# Search for a target estimated Vickers hardness among crystals of space group Imm2

Among 14 crystals of space group Imm2, a crystal with an estimated Vickers hardness within 1 GPa of 11 GPa is sought. Each candidate is calculated in turn with PET-MAD-S 1.6, using UPET.

For each candidate, the bulk modulus from earlier calculations is given in the table.

```json
[
  {"candidate": "Al4GaAs2P3", "bulk modulus (GPa)": 73.5},
  {"candidate": "Ga3As2P", "bulk modulus (GPa)": 66.9},
  {"candidate": "Ga5As4P", "bulk modulus (GPa)": 65.1},
  {"candidate": "Al5As4P", "bulk modulus (GPa)": 69.9},
  {"candidate": "GaIn2P3", "bulk modulus (GPa)": 68.6},
  {"candidate": "Ga2In3As5", "bulk modulus (GPa)": 57.4},
  {"candidate": "Ga2BP3", "bulk modulus (GPa)": 99.7},
  {"candidate": "AlGaBP3", "bulk modulus (GPa)": 101.2},
  {"candidate": "In5As4P", "bulk modulus (GPa)": 57.1},
  {"candidate": "Ge3Sn3N8", "bulk modulus (GPa)": 201.4},
  {"candidate": "Si2Ge2SnC", "bulk modulus (GPa)": 93.7},
  {"candidate": "In3Sb2As", "bulk modulus (GPa)": 46.7},
  {"candidate": "AlGa4P5", "bulk modulus (GPa)": 78.7},
  {"candidate": "Ga5Sb3P2", "bulk modulus (GPa)": 58.2}
]
```

For crystals of space group Imm2, earlier results indicate that the estimated Vickers hardness is mostly higher where the bulk modulus is higher. The choice of candidates follows this.

The search begins with GaIn2P3. Its estimated Vickers hardness is 6 GPa. Being below the target, this calls for a higher bulk modulus. AlGaBP3, at 101.2 GPa, gives 10 GPa. This crystal satisfies the tolerance and is the one looked for, and the search concludes after two runs.